This section records a search for the share of Ga replaced by In that brings the lattice parameter a of AlGa3SbP3 (Pmm2) to 4.195 Å, with a tolerance of 0.007 Å. All runs use PET-OMat-S in UPET. Calculations are available only at the following settings: 0, 16.7, 66.7, 83.3 and 100 %.

At 66.7 %, the first run yields 4.175 Å.

The value is too low. As a single run gives no direction, a second is made at 16.7 %, giving 4.056 Å.

The last step went the wrong way, so the next run is at 100 %, on the other side. It gives 4.223 Å.

A linear estimate based on the last two runs gives about 86 %. Taking the nearest available setting, 83.3 %, the result is 4.208 Å.

Between the adjacent settings 66.7 % and 83.3 % the result passes through the target of 4.195 Å, but neither value is within the tolerance, so no setting is found. Of the two, 83.3 % comes closest, at 4.208 Å. By linear interpolation the target corresponds to approximately 77 %.